Using the unnamed code with r2SCAN, we change the strain along [001] under uniaxial stress for HfTaN2 (Amm2) until its volume per atom lies within 0.009 Å³ of 11.258 Å³. Only 0, +1, +2 and +3 % are available as settings for the runs.

The first run, at 0 %, gives 11.067 Å³. So far the result is too low, and stretching a crystal usually gives it more volume. The search therefore moves to +2 % and obtains 11.192 Å³. A straight line through the last two results points to roughly +3.1 %. We take +3 %, the nearest setting available, and get 11.257 Å³. That meets the target 11.258 Å³ within the tolerance. Search complete after three runs.